For TaN (WC type), the share of Ta replaced by Nb is to be found at which the density comes to 15.141 g/cm³, with a tolerance of 0.300 g/cm³. The runs are done with PBE in CP2K 2026.2. Only the settings 0, 33.3, 66.7 and 100 % can be used for the runs.

A first run at 33.3 % gives 12.620 g/cm³. Too low a value is found, but one run does not show the direction. A second run at 66.7 % gives 10.310 g/cm³. Going this way led away from the target, so 0 % is calculated instead, with 14.963 g/cm³ as the result. With this, the target of 15.141 g/cm³ is met within the tolerance, and the search is ended.